## Searching crystals of three elements for a target bulk modulus

This search goes through 13 crystals of three elements to find one with a bulk modulus of 328.1 GPa within 6.0 GPa. Candidates are calculated one by one using PBE in VASP 6.6.1. From earlier calculations we already know the volume per atom of every candidate. The values are collected here:

| candidate | structure | volume per atom (Å³) |
|---|---|---|
| Ca2SeS | P-6m2 | 30.43 |
| LiHgO | P4/mmm | 13.91 |
| Cu3Ag3N2 | P-4m2 | 17.08 |
| Al4AsP3 | Cm | 21.49 |
| MgGeN2 | R3m | 12.31 |
| Mg2TeS | R3m | 28.33 |
| NbMoN2 | P6_3/mmc | 10.47 |
| CsTlBr2 | P-3m1 | 44.30 |
| Ti4Si3Ge | P2/m | 15.08 |
| MgSiAs2 | Pna2_1 | 24.18 |
| ScAl5N6 | P31m | 11.21 |
| GaCuO2 | P6_3/mmc | 11.44 |
| Li2LaPb | Heusler | 22.61 |

Earlier results for crystals of three elements show that those with a larger volume per atom mostly have a lower bulk modulus. We use this to guide the choice.

Our first candidate, Li2LaPb, gives a bulk modulus of 39.4 GPa.

The value is below the target, so we go to a smaller volume per atom. ScAl5N6, with 11.21 Å³, gives 182.4 GPa.

We are below the target. The next crystal, NbMoN2, has a smaller volume per atom (10.47 Å³) and gives 329.7 GPa.

This is the crystal we were looking for, so the search stops here.